## Screening crystals that contain aluminium for a target formation energy

The 12 crystals that contain aluminium are searched for a formation energy of −0.3092 eV/atom, within 0.0500 eV/atom, by calculating one candidate at a time with PBEsol in Quantum ESPRESSO 7.5.

Each candidate's mean atomic mass is known beforehand and listed below.

| candidate | structure | mean atomic mass (u) |
|---|---|---|
| Al5GaSb6 | P31m | 78 |
| Al3NiCu | P3m1 | 41 |
| Al2GaIn2As3P2 | Pm | 64 |
| Al3GaAs2P2 | P3m1 | 45 |
| YSc3Al3In2N9 | P31m | 37 |
| Al3Rh | R-3m | 46 |
| Al6CoNi3Rh2 | Pmm2 | 50 |
| V2AlBiO8 | P-1 | 39 |
| TaAlCo | Cmmm | 89 |
| AlInBi2 | P3m1 | 140 |
| AlB4Sb2N3 | Cm | 36 |
| AlGaIn2Sb4 | Cm | 102 |

For crystals that contain aluminium, earlier results link a higher mean atomic mass mostly to a higher formation energy. The search uses this to choose candidates. For AlInBi2, the first candidate, the formation energy is 0.1055 eV/atom. This is too high, so a crystal with a lower mean atomic mass comes next: AlGaIn2Sb4, with 102 u. It gives −0.0793 eV/atom. The last two results, joined by a straight line, reach the target at a mean atomic mass of about 55 u. Of the remaining crystals, Al6CoNi3Rh2 with 50 u is closest. It gives −0.7569 eV/atom. By a straight line through the last two results, the target lies at a mean atomic mass of about 84 u. TaAlCo (89 u) is nearest and yields −0.1893 eV/atom. A straight line through the last two results puts the target at a mean atomic mass of about 81 u. Of those left, Al5GaSb6 comes nearest (78 u) and gives −0.1126 eV/atom. The result for Al5GaSb6 goes the wrong way, showing that mean atomic mass is not all that counts. The search continues. Since the value is too high, the search moves to a lower mean atomic mass: Al2GaIn2As3P2 (64 u), giving −0.3192 eV/atom. The result is within the tolerance, and this crystal is the one sought.